Selecting from films that contain zinc by surface energy

Which of 12 films that contain zinc has a surface energy of 0.682 J/m², within 0.020 J/m²? The surface energy is calculated for one candidate at a time with SevenNet-0 in SevenNet. For each candidate, the mean nearest-neighbour distance has already been calculated. These values are as follows.

```json
[
  {"candidate": "Zn2CdSeS2(100)", "crystal structure": "Imm2", "film": "6.0 Å", "mean nearest-neighbour distance (Å)": 2.379},
  {"candidate": "Mg2ZnO3(11-20)", "crystal structure": "P-3m1", "film": "4.5 Å", "mean nearest-neighbour distance (Å)": 2.043},
  {"candidate": "Mg2Zn3Se2S3(11-20)", "crystal structure": "R3m", "film": "7.9 Å", "mean nearest-neighbour distance (Å)": 2.372},
  {"candidate": "Zn2Al5(100)", "crystal structure": "C2/m", "film": "9.4 Å", "mean nearest-neighbour distance (Å)": 2.695},
  {"candidate": "ZnO(110)", "crystal structure": "zinc blende", "film": "9.8 Å", "mean nearest-neighbour distance (Å)": 1.954},
  {"candidate": "Zn3Be3Se2S4(010)", "crystal structure": "Cm", "film": "5.6 Å", "mean nearest-neighbour distance (Å)": 2.136},
  {"candidate": "Zn2GeSnAs4(100)", "crystal structure": "I-4", "film": "14.4 Å", "mean nearest-neighbour distance (Å)": 2.496},
  {"candidate": "ZnCoSO(11-20)", "crystal structure": "P3m1", "film": "5.2 Å", "mean nearest-neighbour distance (Å)": 2.001},
  {"candidate": "MgZn2O3(010)", "crystal structure": "Imm2", "film": "9.7 Å", "mean nearest-neighbour distance (Å)": 1.952},
  {"candidate": "ZnF2(001)", "crystal structure": "rutile", "film": "7.8 Å", "mean nearest-neighbour distance (Å)": 1.969},
  {"candidate": "Zn2SiO4(110)", "crystal structure": "I-42d", "film": "12.4 Å", "mean nearest-neighbour distance (Å)": 1.731},
  {"candidate": "ZnCdO2(11-20)", "crystal structure": "R3m", "film": "5.0 Å", "mean nearest-neighbour distance (Å)": 1.972}
]
```

Previous calculations on films that contain zinc show that a lower surface energy is mostly found together with a larger mean nearest-neighbour distance. The next candidate is chosen with this in mind.

Mg2Zn3Se2S3(11-20) is calculated first. Its surface energy is 0.417 J/m². Being too low, the last result points to a smaller mean nearest-neighbour distance. Zn3Be3Se2S4(010), with 2.136 Å, is calculated next and gives 0.414 J/m². Against expectation, Zn3Be3Se2S4(010) gives a value further from the target. Mean nearest-neighbour distance evidently does not decide the outcome alone, and the search proceeds. Since the value falls short of the target, the next candidate has a smaller mean nearest-neighbour distance. This is ZnCdO2(11-20) (1.972 Å), which yields 0.651 J/m². The straight line through the two most recent results reaches the target near a mean nearest-neighbour distance of 1.951 Å. MgZn2O3(010), with 1.952 Å, is the closest candidate left. Its result is 0.916 J/m². Since the value exceeds the target, the next candidate has a larger mean nearest-neighbour distance. This is ZnF2(001) (1.969 Å), which yields 0.668 J/m². With this result inside the tolerance, the crystal is identified and the search stops.